**Search over biaxial strain in the plane normal to [001] for a target minimum direct gap in MgSe (rock salt)**

Using the unnamed code with PBE, we locate the biaxial strain in the plane normal to [001] at which MgSe (rock salt) reaches a minimum direct gap of 2.23 eV to within 0.03 eV. The available settings are limited to 0, +1.48, +2.61 and +4.98 %.

A first run at 0 % gives a value of 2.40 eV. Since the first run starts from the edge of the range and gives too high a value, the search can only move one way. The run with +2.61 % follows and gives 2.11 eV. The last two runs define a straight line that meets the target at about +1.5 %. We therefore calculate at +1.48 %, the nearest option, which gives 2.23 eV. The result meets the target of 2.23 eV within the tolerance, so the search stops after three runs.

The following table collects every run from this section, in the order of execution.

| strain (%) | minimum direct gap (eV) |
|---|---|
| 0 | 2.40 |
| 2.61 | 2.11 |
| 1.48 | 2.23 |